I searched for the biaxial strain in the (001) plane that gave ZrHf3O8 (I-42m) a volume per atom of 11.112 Å³ within 0.030 Å³, calculating each setting with PET-OMAD-S in UPET. Runs were possible at -2, -1, 0, +1 and +2 % and at no other settings.

Starting at 0 %, I got 10.921 Å³.

The result so far was too low, and stretching a crystal usually gives it more volume. That pointed to +1 % as the next setting, which gave 11.097 Å³. The result was within the tolerance, which ended the search after two runs.